The task: find one of 9 crystals of four elements whose mean nearest-neighbour distance is 2.1205 Å, within 0.0400 Å. We calculate candidates one by one with r2SCAN in the unnamed code.

The table gives the known mean atomic mass of each candidate.

| candidate | mean atomic mass (u) |
|---|---|
| TiTa2Nb2N5 (I4/mmm) | 66.56 |
| Mg4ZnCd2O7 (Cm) | 35.67 |
| In2Cu2Te3S (C2) | 96.45 |
| KLuTi2O6 (Amm2) | 40.58 |
| Ta4AlTe4Se4 (F-43m) | 121.31 |
| YNbBe2Ge2 (P-3m1) | 57.52 |
| TaNbGa2O8 (P2) | 45.11 |
| Zr2Ti2Al3Ga (P2/m) | 53.61 |
| Eu2MnCrSb4 (Imm2) | 112.24 |

Earlier data on crystals of four elements show a trend. Those with a higher mean atomic mass mostly also have a larger mean nearest-neighbour distance. We let this trend guide the search.

Candidate one is In2Cu2Te3S. The calculation gives 2.4692 Å. Too high. TiTa2Nb2N5 has a lower mean atomic mass, 66.56 u. Its result is 2.1442 Å. This is the crystal we are looking for, so the search ends.